The question here is what biaxial strain in the (0001) plane brings the density of ZrCrCN (R3m) to 6.601 g/cm³, within 0.007 g/cm³. Runs with SevenNet-0 in SevenNet are used to find it. The data set contains runs for -1.5, -1, -0.5 and 0 %, and for no other settings.

The search starts at 0 %, where the result is 6.586 g/cm³. At this point the value is too low. The search continues on the side given by the fact that stretching a crystal usually lowers its density, which leads to -0.5 % and a result of 6.621 g/cm³. The results for -0.5 % and 0 % bracket the target of 6.601 g/cm³. These are neighbouring settings, and neither gives a result inside the tolerance. The best available is 0 %, which gives 6.586 g/cm³. Drawing a straight line between the two results, the target would be reached at about -0.21 %.